# Which of the crystals of three elements comes closest to the target density

The question for this part of the work was which of 12 crystals of three elements reaches a density of 4.448 g/cm³, within 0.200 g/cm³. We answered it with PBE calculations in the unnamed code, one candidate after another. Below, each candidate appears with its mean atomic mass, which was available from the outset.

| candidate | mean atomic mass (u) |
|---|---|
| NaMgBr3 (cubic perovskite) | 57.40 |
| PdW2Si5 (P4/mmm) | 76.82 |
| Na3AlO3 (C2/m) | 20.56 |
| Ge2SnN2 (P-6m2) | 58.40 |
| YAl5N6 (P31m) | 25.65 |
| BaZr2O5 (Cmmm) | 49.97 |
| BaCd3Se4 (P6/mmm) | 98.81 |
| Pd2PtS3 (I4/mmm) | 84.02 |
| Al2InN3 (P6_3/mmc) | 35.13 |
| Y3AlN4 (Pm-3m) | 43.72 |
| In3SbTe2 (P-3m1) | 120.24 |
| Mg3BiSb (P4mm) | 80.73 |

The selection was guided by the trend seen earlier for crystals of three elements, in which a higher mean atomic mass mostly comes with a higher density.

We began with NaMgBr3 and obtained a density of 3.176 g/cm³.

The result was too low. We therefore chose a candidate with a higher mean atomic mass, PdW2Si5 with 76.82 u, and obtained 9.059 g/cm³.

From a linear estimate based on the last two results we expected the target near a mean atomic mass of 61.60 u, so we took Ge2SnN2, the closest remaining candidate at 58.40 u, and obtained 4.414 g/cm³.

That matches the target of 4.448 g/cm³, and the search was complete.